### Screening crystals of space group Amm2 that contain oxygen by density

We set out to find which of 14 crystals of space group Amm2 that contain oxygen has a density of 6.49 g/cm³, within 0.10 g/cm³, calculating the density with PBE in CP2K 2026.2 for one candidate at a time. We started from the known mean atomic mass of all candidates, given in the table below.

| candidate | mean atomic mass (u) |
|---|---|
| NbW2O8 | 53.51 |
| WSnO5 | 54.65 |
| Sc2TaNbN4O2 | 45.18 |
| ZrSiO4 | 30.55 |
| NaLaPb2O6 | 67.23 |
| KLaHf2O6 | 63.10 |
| BaCaHf2O6 | 63.04 |
| BaSrZr2O6 | 50.34 |
| SrSn2PbO6 | 62.82 |
| ZrSn2Pb3O9 | 72.95 |
| MgZnGe4O10 | 33.76 |
| CaSnSeO2 | 53.95 |
| LiTaO3 | 47.18 |
| Ba2TiPbO6 | 62.57 |

Within crystals of space group Amm2 that contain oxygen, earlier results show the mean atomic mass and the density rising together for the most part, with a higher mean atomic mass mostly meaning a higher density, and this informed the order of the search. Our starting point was BaSrZr2O6, for which the calculation gave 5.57 g/cm³. Since the value lay below the target, the next candidate was WSnO5, which has a higher mean atomic mass of 54.65 u, and its calculation returned 6.26 g/cm³. That was lower than wanted, so the search continued with Ba2TiPbO6, which has a higher mean atomic mass at 62.57 u. Its result was 6.68 g/cm³. Taken together, the results so far and the rule that guided the search place the wanted crystal at a mean atomic mass between 54.65 u and 62.57 u, yet none of the untried candidates falls in that range, so the search ends here without a match. The closest result was that of Ba2TiPbO6, at 6.68 g/cm³.